Among 11 crystals of two elements, which one has a static permittivity equal to 14.43, to within 0.70? We answer this by calculating the static permittivity of candidates in turn, using PBEsol in VASP 6.6.1.

The following table lists the minimum direct gap of the candidates, as found in earlier calculations.

| candidate | structure | minimum direct gap (eV) |
|---|---|---|
| SiO2 | C222_1 | 5.60 |
| B2O3 | P3_121 | 6.59 |
| TeO3 | R-3c | 1.36 |
| TiO2 | C2/m | 2.95 |
| SiO2 | I-42d | 5.78 |
| NaN3 | C2/m | 4.33 |
| SiO2 | P4_2/mnm | 5.32 |
| InF3 | R-3c | 4.19 |
| TlCl | Cmcm | 2.14 |
| BaH2 | fluorite | 1.74 |
| Be2C | antifluorite | 4.10 |

Previous results for crystals of two elements suggest that a larger minimum direct gap generally accompanies a lower static permittivity. The choice of candidate is guided by this. For the first candidate, NaN3, we obtain a static permittivity of 4.98. Too low, so a smaller minimum direct gap is wanted. We take TlCl (2.14 eV), which yields 22.68. A straight line through the last two results puts the target at a minimum direct gap of about 3.16 eV. Of the candidates left, TiO2 (2.95 eV) comes nearest, and it gives 30.96. The value for TiO2 lies further from the target than before. The minimum direct gap is evidently not all that counts, and we proceed. Since the value is too high, we choose InF3, with a larger minimum direct gap of 4.19 eV, and obtain 6.36. From a linear estimate, a minimum direct gap of about 3.78 eV should hit the target. Of the remaining crystals, Be2C is closest at 4.10 eV, and its result is 14.45. This crystal is therefore the one we wanted, found after five runs.